**Finding the biaxial strain in the (0001) plane that gives GaAlN2 (P3m1) a target minimum direct gap**

The question is at which biaxial strain in the (0001) plane the minimum direct gap of GaAlN2 (P3m1) reaches 2.58 eV, within 0.01 eV. I answered it with PBE calculations in the unnamed plane-wave code. The choice is limited to -2, -1, 0, +1 and +2 %, so any answer has to be one of those.

The first run, at -2 %, gives 2.63 eV. Too high on the first try, and that try was already at one end of the range. So the remaining candidates all lie on one side, and the next run uses -1 %, giving 2.61 eV. That step went the right way but not far enough, so the next run is further on, at 0 %. It gives 2.58 eV. That is within the tolerance, so the search stops here.

To keep things easy to follow, all runs are collected below in the order they were done.

| strain (%) | minimum direct gap (eV) |
|---|---|
| -2 | 2.63 |
| -1 | 2.61 |
| 0 | 2.58 |